To find the thickness of a film with (110) faces at which AlP (zinc blende) has a band gap of 0.46 eV (within 0.04 eV), I ran PBE calculations in VASP. We can run the calculations at 5.8, 9.7, 13.5 and 17.4 Å and at no other setting.

A first calculation at 9.7 Å returns 1.05 eV.

The result lies above the target, so a second point is needed to find the direction. At 5.8 Å the value is 0.44 eV. This is close enough to 0.46 eV, and the search ends after two runs.